Search for the biaxial strain in the (0001) plane at which RbLaAsCl (R3m) reaches a set minimum direct gap

At which biaxial strain in the (0001) plane does the minimum direct gap of RbLaAsCl (R3m) come to 1.656 eV, within 0.005 eV? I settle this with PBEsol calculations in VASP 6.6.1. My calculations are restricted to the settings -1, -0.5, 0, +0.5 and +1 %, so I cannot evaluate any value in between.

At 0 %, the first calculation yields 1.712 eV. The result exceeds the target. To see which way to move, I make a second run at -0.5 %, which gives 1.685 eV. A straight line through the last two runs reaches the target at about -1.04 %. The nearest available setting is -1 %, which gives 1.657 eV. With this the target is met, and I close the search after three runs.